## The band gap across crystals that contain silicon and the search for a target value

Using HSE06@PBE in GPAW 26.7.0, we calculate the band gap of 9 crystals that contain silicon one by one until a value of 0.6 eV, within 0.1 eV, is found. The crystal structures had been relaxed with PBE before these calculations.

As a guide, the known values of the mean atomic mass are listed below for each candidate.

```
candidate  structure  mean atomic mass (u)
SiPbC2         I-42d                 64.83
Zn2SiSnN4        I-4                 41.70
SiGe3O8           C2                 31.16
Hf3Si3N8        R-3m                 52.27
SiSn        wurtzite                 73.40
ZrSiO4         F-43m                 30.55
Hf2SiPbO8      I-4m2                 60.02
Zr3Si3N8         P-6                 33.57
K2ZnSiSe4        I-4                 60.94
```

Earlier results for crystals that contain silicon show that those with a higher mean atomic mass mostly have a smaller band gap. This tendency guides the choice among the candidates.

For Zn2SiSnN4, the first candidate, the band gap comes out as 2.6 eV.

Since the result is too high, the next candidate should have a higher mean atomic mass. We choose Hf2SiPbO8, with 60.02 u, and obtain 3.6 eV.

The result for Hf2SiPbO8 moved away from the target, against the rule of thumb, so the mean atomic mass is not all that counts. The search continues. With the result above the target, we continue with SiSn, whose mean atomic mass is higher at 73.40 u. It gives 0.6 eV.

With 0.6 eV, SiSn meets the target, so three runs were needed in total.